### Biaxial strain in the (0001) plane needed to reach a target volume per atom in Al2GaAsP2 (P3m1)

Using PBEsol in ABINIT 10.8.3, we determine at which biaxial strain in the (0001) plane the volume per atom of Al2GaAsP2 (P3m1) comes to 21.5 Å³, within 0.1 Å³. Keep in mind that runs exist only for 0, +1, +2 and +3 %, so the answer must be one of these settings.

The first run, at 0 %, gives 21.2 Å³. The value so far is too low. Since stretching a crystal usually gives it more volume, the next setting to try is +1 %, which gives 21.5 Å³. This meets the target within the tolerance, and the search stops after two runs.